The search covers 11 films with (001) faces, and ends when a candidate with an ionisation energy of 3.751 eV, within 0.200 eV, is found. Each PBE0@PBE calculation is done in GPAW. These calculations start from structures that had already been relaxed with r2SCAN.

Earlier calculations give the following band gap for the candidates:

```
candidate	crystal structure	film	band gap (eV)
NaIO4(001)	I4_1/a	14.7 Å	5.01
BaBr2(001)	Pnma	4.9 Å	6.96
KHgS(001)	C2/m	7.1 Å	2.45
AlGaInN3(001)	P2_1	9.8 Å	3.48
MgGeO2(001)	Pnma	10.1 Å	3.29
SiO2(001)	C2/c	10.3 Å	4.74
Hf2N2O(001)	C2/c	9.6 Å	2.41
NaCl(001)	rock salt	8.4 Å	7.12
AgCl(001)	rock salt	5.5 Å	3.62
ZnSi2SnO6(001)	C2/c	7.7 Å	5.02
KSbS2(001)	C2/c	14.6 Å	2.77
```

The choice is guided by earlier results for films with (001) faces: in these, the ionisation energy is mostly higher where the band gap is larger. Starting with NaCl(001), the result is 8.124 eV. This is too high, so a crystal with a smaller band gap is tried next: AlGaInN3(001), whose band gap is 3.48 eV. It gives 7.304 eV. Too high, so Hf2N2O(001) is chosen next for its smaller band gap of 2.41 eV. Its result is 3.750 eV. The search is complete after three runs, as this is the crystal sought.